For Ni3PdSi3Ge (Pm), the question is what strain along [010] under uniaxial stress gives a uniaxial stress of −0.82 GPa, within 0.08 GPa. Runs at different settings were calculated in VASP with PBE. It should be kept in mind that runs are possible only at -2, -1, +1 and +2 %.

At +1 %, the first calculation gives 0.39 GPa. At this stage the value is too high. Since more stretching needs more tensile stress, the search moved to −1 %, and the calculation there gave −0.64 GPa. The last step went the right way but not far enough, so the next run goes further, to −2 %. This gives −0.83 GPa. This meets the target of −0.82 GPa within the tolerance, and the search ends.

Below, the runs are shown together in one table, in the same order as they were carried out.

```
strain (%)  uniaxial stress (GPa)
1                            0.39
−1                          −0.64
−2                          −0.83
```